This entry determines the strain along [100] under uniaxial stress at which the band gap of NaMgBO3 (C2/c) reaches 5.315 eV, within 0.005 eV, using HSE06@PBE calculations in GPAW 26.7.0. Structural relaxation preceded these calculations and was done with PBE. The data cover the settings -1, -0.5, 0, +0.5 and +1 % and no others.

The search begins at 0 %, with a result of 5.360 eV. Since one run cannot show the direction, a second is made at +0.5 % after this high value. It returns 5.337 eV.

The last two runs, joined by a straight line, point to roughly +0.98 %. +1 % is the closest setting available and yields 5.312 eV. Here the result is close enough to 5.315 eV to fall within the tolerance, which ends the search.